The question is which biaxial strain in the (001) plane brings the density of ZnTe (zinc blende) to 5.67 g/cm³, within 0.01 g/cm³. Calculations with PBEsol in Quantum ESPRESSO answer it. Runs are possible only at -0.8, 0, +0.8 and +1.6 %.

The search starts at 0 %. The result is 5.75 g/cm³. The value so far is too high. It is known that stretching a crystal usually lowers its density. This points to +1.6 %. The run there gave 5.67 g/cm³. This matches the target within the tolerance. The search ends here.